Finding the biaxial strain in the (001) plane that gives Si3Ge3N8 (Pm) a chosen minimum direct gap

At what biaxial strain in the (001) plane does the minimum direct gap of Si3Ge3N8 (Pm) reach 3.233 eV, to within 0.008 eV? We answer this with calculations using PBE in VASP. The choice is restricted to -3, -2, -1 and 0 %, since these are the only settings at which a run can be made.

The search opens with a run at 0 %, which gives 3.147 eV.

An extreme setting was used first, and it produced a value below what we want. The search can only go one way from there. The next run, with -2 %, gives 3.291 eV.

The last two points, joined by a straight line, reach the target at about -1.2 %. At -1 %, the nearest setting, the result is 3.235 eV.

This is within the tolerance, and the search ends here after three runs.

The table below lists all runs described above, in the order in which they were carried out.

```
strain (%),minimum direct gap (eV)
0,3.147
-2,3.291
-1,3.235
```